**Selection of a crystal from crystals of space group C222_1 for a set formation energy**

To identify which of 13 crystals of space group C222_1 had a formation energy of −3.53 eV/atom within 0.10 eV/atom, the candidates were calculated individually with PBEsol in Quantum ESPRESSO 7.5.

Previously calculated values of the volume per atom for the candidates were as follows.

```
candidate,volume per atom (Å³)
SiO2,15.25
SnSiO4,16.13
YGaSb2,24.57
AlGa2Sb2As,26.53
Y3TaO7,13.09
AlGa2AsP2,21.02
LaGaSb2,26.79
Al2BP3,17.02
GaPO4,14.08
AlGa2AsN2,14.27
Li2HgGeO4,12.59
SiGeO4,14.55
Na2ZnGeO4,13.51
```

For crystals of space group C222_1, previous results indicated that the volume per atom and the formation energy mostly rose together, those with a larger volume per atom having a higher formation energy. This informed the selection. For LaGaSb2, the first candidate, the calculated formation energy was −0.72 eV/atom. As the value exceeded the target, the next candidate was Y3TaO7, whose volume per atom was smaller at 13.09 Å³. The result was −3.51 eV/atom. This crystal satisfied the requirement of −3.53 eV/atom, and the search closed after two runs.